Screening sheets that contain selenium for a wanted minimum direct gap

We have 11 sheets that contain selenium and want the one whose minimum direct gap is 1.603 eV, within 0.060 eV. Each candidate gets its own LDA calculation in CP2K 2026.2, one after another.

From earlier calculations we already know the mean nearest-neighbour distance of each candidate, which is listed here:

```
candidate                         form  mean nearest-neighbour distance (Å)
Mo2SeS3                   single layer                                2.403
Sc2In2Te2SeS3             single layer                                2.599
InBiSe3                       2 layers                                2.745
Bi2TeSe2                      3 layers                                2.928
Sn2Se3S                   single layer                                2.633
Bi2Se2S                       3 layers                                2.855
MoSe2          turned 180°, Se over Se                                2.509
GeBi2Te3Se                single layer                                2.955
SbAsTe2Se                 single layer                                2.824
ScInTeSe2                 single layer                                2.721
Ga4Se3S                   single layer                                2.389
```

What guides the choice is a trend in earlier results for sheets that contain selenium: where the mean nearest-neighbour distance is larger, the minimum direct gap is mostly smaller.

The first calculation is for GeBi2Te3Se, and the result is 0.565 eV. Since that is too low, Sc2In2Te2SeS3, with a smaller mean nearest-neighbour distance of 2.599 Å, is next. Result: 0.197 eV. The rule of thumb let us down with Sc2In2Te2SeS3, whose result moved away from the target. The mean nearest-neighbour distance is only part of the picture, and we continue. We're below the target, so we pick Ga4Se3S, whose mean nearest-neighbour distance of 2.389 Å is smaller. That gives 2.241 eV. Following a straight line through the last two results lands at a mean nearest-neighbour distance near 2.455 Å. Mo2SeS3, at 2.403 Å, is the nearest remaining match, and it gives 1.779 eV. We're above the target, so we pick MoSe2, whose mean nearest-neighbour distance of 2.509 Å is larger. That gives 1.629 eV. So the search stops here, since this crystal is the one we were after, found after five runs.